Which biaxial strain in the plane normal to [001] gives Al (fcc) the volume per atom we want

Here's the question. At what biaxial strain in the plane normal to [001] does the volume per atom of Al (fcc) reach 16.51 Å³, within 0.04 Å³? We answer it with PBEsol calculations in the unnamed code. Runs are possible at -1.18, 0, +2.32, +2.8 and +3.64 %. That's the full list.

At 0 %, the result is 16.17 Å³. That's our starting point. Right now we are too low. Here is the physics: stretching a crystal usually gives it more volume. That points to +2.32 %. The result is 16.53 Å³. This one is within the tolerance. So we are finished. It took two runs.